This search targets a band gap of 1.271 eV (within 0.100 eV) among 14 crystals that contain magnesium. I calculate candidates one by one with WC in Quantum ESPRESSO. From earlier calculations, I have the following values of formation energy for the candidates.

```json
[
  {"candidate": "BaMg2AsP (P3m1)", "formation energy (eV/atom)": -0.9651},
  {"candidate": "MgZnSeS (P3m1)", "formation energy (eV/atom)": -0.9739},
  {"candidate": "MgZn3Se4 (P-43m)", "formation energy (eV/atom)": -0.7899},
  {"candidate": "Mg2ZnO3 (Immm)", "formation energy (eV/atom)": -2.3100},
  {"candidate": "CaMg2AsP (P3m1)", "formation energy (eV/atom)": -0.9730},
  {"candidate": "SrMg2AsP (P3m1)", "formation energy (eV/atom)": -0.9853},
  {"candidate": "MgScAg2 (Heusler)", "formation energy (eV/atom)": -0.3199},
  {"candidate": "MgZnSe2 (P4/mmm)", "formation energy (eV/atom)": -0.8246},
  {"candidate": "Mg3ZnSe4 (P-43m)", "formation energy (eV/atom)": -1.0729},
  {"candidate": "MgSe (NiAs type)", "formation energy (eV/atom)": -1.2688},
  {"candidate": "MgPbSeS (P3m1)", "formation energy (eV/atom)": -0.7650},
  {"candidate": "MgSe (wurtzite)", "formation energy (eV/atom)": -1.2326},
  {"candidate": "MgZnHgS3 (P3m1)", "formation energy (eV/atom)": -0.7755},
  {"candidate": "Mg2CdSb2 (P-3m1)", "formation energy (eV/atom)": -0.1979}
]
```

In earlier results for crystals that contain magnesium, candidates with a higher formation energy mostly showed a smaller band gap. I choose the next candidate accordingly. I begin with Mg3ZnSe4 and find a band gap of 2.041 eV. The value lies above the target, so I select MgPbSeS, with a higher formation energy of −0.7650 eV/atom. I find 0.977 eV. Drawing a straight line through the two most recent results, I place the target at a formation energy of about −0.8501 eV/atom. Among those left, MgZnSe2 (−0.8246 eV/atom) lies nearest and gives 0.000 eV. With MgZnSe2, the value moved away from the target. Evidently the formation energy is not the only factor at play. Since the value is too low, the next candidate should have a lower formation energy. I take SrMg2AsP (−0.9853 eV/atom), which yields 1.276 eV. This crystal matches the target of 1.271 eV within the tolerance, so it is the one I was looking for. The search took four runs.